The aim here is to find, among 9 films with (11-20) faces that contain chlorine, one with an ionisation energy of 5.0 eV to within 0.1 eV. Each candidate is calculated in turn using PBEsol in VASP.

From earlier calculations, we have the following values of mean nearest-neighbour distance for the candidates.

```
candidate          crystal structure    film  mean nearest-neighbour distance (Å)
Mg2AsCl(11-20)                   R3m   6.5 Å                                2.533
K2BrCl(11-20)                   R-3m   9.0 Å                                3.073
Ba2PCl(11-20)                   R-3m   6.9 Å                                3.068
Li3AgPCl(11-20)                  R3m  14.2 Å                                2.397
Cd2PCl(11-20)                   P3m1   4.3 Å                                2.455
LiAg2BrCl2(11-20)               P3m1   3.8 Å                                2.393
Mg2PCl(11-20)                  P-6m2  11.2 Å                                2.534
RbBa2PCl2(11-20)               P-6m2   4.5 Å                                3.037
LiAgCl2(11-20)                   R3m   6.0 Å                                2.345
```

The choice is guided by earlier results for films with (11-20) faces that contain chlorine: those whose mean nearest-neighbour distance is larger mostly have an ionisation energy that is lower.

1. We begin with LiAgCl2(11-20), whose ionisation energy comes out as 6.4 eV.
2. Too high, so a larger mean nearest-neighbour distance is called for. The next choice is Mg2PCl(11-20), at 2.534 Å, and it yields 5.0 eV.

So this crystal is the one sought, found in two runs.